At which pressure does the lattice parameter a of NbPtS4 (C2/m) reach 12.23 Å, within 0.01 Å? PBE+D3(BJ) calculations in VASP 6.6.1 answer this. Calculations are available only at the following settings: 0, 0.5, 1 and 1.5 GPa.

The search begins at 0 GPa, with a result of 12.39 Å.

The value so far is too high. Since pressure usually shortens the lattice parameters, the next run uses 1 GPa, which gives 12.23 Å.

With this value inside the tolerance, the search is complete after two runs.